## Finding a target band gap among crystals of 5 elements

Using VASP with LDA, candidates from 11 crystals of 5 elements are calculated one by one until one has a band gap of 0.67 eV within 0.08 eV. Structures used here were relaxed beforehand with PBE.

For guidance, the known mean atomic mass of each candidate appears in the following table.

| candidate | mean atomic mass (u) |
|---|---|
| Zn4Si2GeSnN8 (P1) | 38.82 |
| Sn2Pb4TeSeS4 (Amm2) | 116.75 |
| SiGeCSO (Cc) | 32.16 |
| Sr4ZrHfTi2O12 (I4/mmm) | 45.40 |
| Ba2SrCaZr4O12 (I4/mmm) | 47.96 |
| YScAlInN4 (Cm) | 41.46 |
| Lu2TaNbSi4O16 (P-4m2) | 41.34 |
| La2Al2Au6SiSn (C2/m) | 138.37 |
| Cs3KAg2BiSb (Pm) | 123.04 |
| Ba4ZrHf2PbO12 (I4/mmm) | 69.84 |
| CsK3Ag2BiSb (Pm) | 99.59 |

Among crystals of 5 elements, earlier results show that a higher mean atomic mass mostly goes with a smaller band gap, and the choice follows this.

Starting with Ba2SrCaZr4O12 gives 3.09 eV. Since the result exceeds the target, La2Al2Au6SiSn follows, with a higher mean atomic mass of 138.37 u, and yields 0.00 eV. From the last two results, a straight line points to a mean atomic mass near 118.77 u. Running Sn2Pb4TeSeS4, at 116.75 u, gives 0.72 eV. This is the crystal that was looked for. It meets 0.67 eV, and the search needed three runs.